Which of the crystals that contain oxygen has the wanted density

Which of 12 crystals that contain oxygen has a density of 4.45 g/cm³, within 0.20 g/cm³? The density is calculated with TPSS in VASP, one candidate at a time.

The mean atomic mass of every candidate is already known and is listed below.

| candidate | structure | mean atomic mass (u) |
|---|---|---|
| Sr2PdO3 | Immm | 54.94 |
| TiSnPb2O6 | I4mm | 67.70 |
| MgZrO3 | cubic perovskite | 32.71 |
| ScTaPb2O6 | Amm2 | 73.63 |
| MgGeO3 | Cmcm | 28.99 |
| Sc3AlO6 | R3 | 25.78 |
| Ca2ZrPbO6 | P4/mmm | 47.46 |
| YAlO3 | I4/mcm | 32.78 |
| SrRuO3 | cubic perovskite | 47.34 |
| SrSnO3 | cubic perovskite | 50.87 |
| Ga2Si2O7 | C2/m | 27.96 |
| WSiO4 | P-42_1m | 45.99 |

For crystals that contain oxygen, earlier results show that mean atomic mass and density mostly rise together: a higher mean atomic mass usually means a higher density. The choice follows from this. For the first candidate, MgGeO3, the calculation gives 5.12 g/cm³. The value exceeds the target, which points to a crystal with a lower mean atomic mass. Sc3AlO6 has 25.78 u, and its calculation gives 3.91 g/cm³. A straight line through the last two results puts the target at a mean atomic mass of about 27.21 u. Among the remaining candidates, Ga2Si2O7 comes nearest, with 27.96 u, and gives 4.40 g/cm³. Since this result lies within the tolerance, this crystal is the one sought.